Search over 14 crystals that contain silicon for a density of 6.583 g/cm³, within 0.300 g/cm³. Method: PBEsol. Program: the unnamed code. One candidate per run. The table lists the mean atomic mass of all candidates, known beforehand.

| candidate | structure | mean atomic mass (u) |
|---|---|---|
| FeSi | P2_13 | 41.97 |
| TiWSiC | Pmm2 | 67.95 |
| Pt2SiGe | Pmn2_1 | 122.72 |
| Si3Ge3Sn2 | Pm | 67.45 |
| V3Ni4Si | Pm | 51.96 |
| HfTa2Si6 | C222 | 78.77 |
| HfNb2Si6 | C222 | 59.20 |
| Pd2Ru2SiGe | P-6m2 | 85.95 |
| Pt2SiGe | Pmc2_1 | 122.72 |
| SiSnPb2O8 | Immm | 57.43 |
| Nb2CoSi2 | Immm | 60.18 |
| HfCoNiSi2 | C2/m | 70.46 |
| Ni3PdSiGe3 | Pm | 66.06 |
| Cu7Si | Fm-3m | 59.11 |

Trend for crystals that contain silicon: higher mean atomic mass, mostly higher density. Used to guide the search.

1. V3Ni4Si is calculated first. It gives 7.554 g/cm³.
2. Too high. Next is a crystal with a lower mean atomic mass, FeSi at 41.97 u. Result: 6.529 g/cm³.

That matches 6.583 g/cm³. Search done after two runs.